## The pressure at which MgGeO3 (R-3) attains a chosen lattice parameter a

Here the question is at which pressure the lattice parameter a of MgGeO3 (R-3) comes to 4.986 Å (within 0.002 Å). Calculations with revPBE+D3(BJ) in CP2K provide the answer. Runs are available at 0, 1.5, 3 and 6 GPa and at no other settings.

At 0 GPa, the starting point, the result is 5.001 Å.

The value so far is too high. Since pressure usually shortens the lattice parameters, the next run moved to 3 GPa, which gave 4.974 Å.

From a straight line through the last pair of results, the target should be reached near 1.7 GPa. The nearest setting available to us is 1.5 GPa, and it yields 4.986 Å.

This meets the target of 4.986 Å within the tolerance, which concludes the search.